# Search among crystals that contain lead for a set minimum direct gap

Which of 16 crystals that contain lead has a minimum direct gap of 2.16 eV, within 0.07 eV? We calculate the minimum direct gap one candidate at a time with LDA in ABINIT 10.8.3. The crystal structures had been relaxed with rev-vdW-DF2 before these calculations.

The mean atomic masses of the candidates, known in advance, are:

| candidate | mean atomic mass (u) |
|---|---|
| MgPbO2 (P4mm) | 65.88 |
| PbSe (Cmcm) | 143.09 |
| PbBr2 (R-3m) | 122.34 |
| Pb4Se3S (Pmm2) | 137.22 |
| SnPb3I8 (P3m1) | 146.29 |
| PbS (P6_3mc) | 119.63 |
| SnPbI4 (R-3m) | 138.92 |
| SnPbO2 (Cmc2_1) | 89.48 |
| PbO (Pbcm) | 111.60 |
| SnPbO3 (P4mm) | 74.78 |
| SnPbI2Br2 (R3m) | 123.25 |
| Pb2SeS (Amm2) | 131.36 |
| PbTiO3 (P4mm) | 60.61 |
| SnPbO2 (Pma2) | 89.48 |
| PbZrO3 (P4mm) | 69.28 |
| SnPbO2 (P4/nmm) | 89.48 |

Among crystals that contain lead, a higher mean atomic mass has mostly gone with a smaller minimum direct gap in earlier results, and the search uses this as a guide.

The calculation for Pb2SeS, the first candidate, yields a minimum direct gap of 0.80 eV. To raise the value, the next candidate has a lower mean atomic mass. This is SnPbO3 at 74.78 u, giving 1.82 eV. Too low. The next choice is PbTiO3, whose mean atomic mass of 60.61 u is lower, and its result is 2.21 eV. This crystal falls within the tolerance and is therefore the match. The search took three runs.